# A target minimum direct gap among crystals that contain sodium

Among 10 crystals that contain sodium, one with a minimum direct gap of 2.176 eV, within 0.090 eV, is sought. Candidates are calculated one at a time with LDA in SIESTA 5.4.2. The crystal structures were relaxed beforehand with r2SCAN. Already available for each candidate is its mean atomic mass, as follows.

```
candidate    structure  mean atomic mass (u)
NaScSe2O6         Pnma                 32.19
CsNaGe2Br6          Pm                 78.06
Na2ZnSiO4       C222_1                 25.43
Na2TaNbO6          R-3                 41.58
Na3LiO2          Pn-3m                 17.98
Na2HgSiO4       C222_1                 42.33
NaBiO2            R-3m                 65.99
K2NaAlF6         Fm-3m                 24.22
Na3SbO4          P-43n                 31.84
NaGaHg2Se3S         Cm                 95.36
```

The choice rests on earlier results for crystals that contain sodium, in which a higher mean atomic mass mostly comes with a smaller minimum direct gap.

First up is Na2ZnSiO4, with a result of 3.351 eV. The result is too high. Next is Na2HgSiO4, whose mean atomic mass is higher at 42.33 u, and it gives 1.746 eV. The last two results, joined by a straight line, suggest a mean atomic mass of about 37.80 u. Among the remaining crystals, Na2TaNbO6 at 41.58 u is closest. It gives 2.236 eV. It is therefore the crystal that was sought, and no further candidates need checking.